## A search among crystals of space group Pnma for a chosen mean nearest-neighbour distance

In this section I look among 13 crystals of space group Pnma for one whose mean nearest-neighbour distance is 2.4518 Å, to within 0.0500 Å. Each candidate was calculated in turn with PBE, using VASP 6.6.1.

The candidates and their known mean atomic masses are as follows.

<table>
<tr><th>candidate</th><th>mean atomic mass (u)</th></tr>
<tr><td>LiVAsO5</td><td>26.60</td></tr>
<tr><td>GeTe</td><td>100.11</td></tr>
<tr><td>HfSO5</td><td>41.51</td></tr>
<tr><td>NaSbO3</td><td>38.55</td></tr>
<tr><td>SrSnSe3</td><td>88.65</td></tr>
<tr><td>HfPbO3</td><td>86.74</td></tr>
<tr><td>Ba2Si</td><td>100.92</td></tr>
<tr><td>AlNi</td><td>42.84</td></tr>
<tr><td>LaAsTe</td><td>113.81</td></tr>
<tr><td>HfTeO5</td><td>55.16</td></tr>
<tr><td>LaScO3</td><td>46.37</td></tr>
<tr><td>CdAl2O4</td><td>32.91</td></tr>
<tr><td>MoP</td><td>63.46</td></tr>
</table>

To choose among the candidates, I rely on a trend seen in earlier results for crystals of space group Pnma: where the mean atomic mass is higher, the mean nearest-neighbour distance is mostly larger as well. The first candidate is Ba2Si, with a mean nearest-neighbour distance of 3.3481 Å. The result is above the target. Moving to a lower mean atomic mass, I took LaScO3, at 46.37 u, which gives 2.1715 Å. The straight line through the previous two points meets the target at a mean atomic mass near 59.37 u. I chose MoP, at 63.46 u, as the nearest remaining candidate and found 2.4633 Å. The search is over: this is the crystal that meets the target of 2.4518 Å.